## Searching crystals of space group I-4m2 for a target minimum direct gap

We search 10 crystals of space group I-4m2 for one with a minimum direct gap of 0.5 eV, within 0.1 eV, and calculate each candidate in turn with PBE in Quantum ESPRESSO 7.5. A relaxation with LDA provides the crystal structures for these calculations.

The table lists the mean atomic mass of each candidate, which is already known.

```
candidate,mean atomic mass (u)
Mg2CdHg2Te5,120.0
LiLaSb2O7,45.6
TiSnO4,38.4
ZrHfSiGeO8,41.5
HfSiGeSnO8,43.8
HfSiO4,45.1
Mg2CdHg2S5,72.2
Mg2CdHg2Se5,95.7
Ga5As3P2,63.5
AlIn6P7,66.6
```

The choice of candidates follows earlier results for crystals of space group I-4m2, in which those with a higher mean atomic mass mostly show a smaller minimum direct gap.

1. First comes Ga5As3P2, with a result of 1.2 eV.
2. We need a lower result, so we take Mg2CdHg2S5, with a higher mean atomic mass of 72.2 u. The calculation gives 1.0 eV.
3. From the last two points, a straight line gave about 94.0 u for the mean atomic mass at the target. Mg2CdHg2Se5, with 95.7 u, was nearest among those left and gave 0.5 eV.

So this crystal is the one we look for, found after three runs.